The question: which of 11 films that contain niobium has a density of states near the Fermi level of 0.29 states/eV per atom, within 0.02 states/eV per atom? The density of states near the Fermi level is calculated with PBEsol in GPAW 26.7.0, for one candidate at a time.

Earlier calculations give the mean nearest-neighbour distance of each candidate. They are listed below.

```
candidate         crystal structure                     film  mean nearest-neighbour distance (Å)
Nb9Zn2Sn(111)                     –   7 Å, Zn at the surface                               2.8295
Hf2NbN3(001)                   Immm                    9.5 Å                               2.1679
HfNbC2(10-10)                  R-3m                    3.7 Å                               2.1143
NbSi2B(11-20)                   R3m                    6.2 Å                               2.1110
TaNbMoP3(10-10)                   –  10 Å, Mo at the surface                               2.4523
Ta2NbV2C5(001)                 Immm                    7.7 Å                               2.1188
TaNbCS(010)                    Imm2                    6.3 Å                               2.2186
Ta2NbC3(110)                      –   9 Å, Nb at the surface                               2.1545
ScNbSiGe(010)                Pmc2_1                   15.5 Å                               2.5624
Ta2NbSi2Ge4(001)               C222                   20.0 Å                               2.6106
ScNbGa2(110)                 P4/mmm                    6.1 Å                               2.8200
```

Among films that contain niobium, a larger mean nearest-neighbour distance mostly goes with a higher density of states near the Fermi level. We use this to choose the next candidate. We begin with ScNbGa2(110). It gives 0.93 states/eV per atom. The result is above the target. We move to Hf2NbN3(001), with a smaller mean nearest-neighbour distance of 2.1679 Å. Its result is 0.51 states/eV per atom. That is too high. So we pick a crystal with a smaller mean nearest-neighbour distance: NbSi2B(11-20), whose mean nearest-neighbour distance is 2.1110 Å. It gives 0.28 states/eV per atom. That is the crystal we wanted. It took three runs.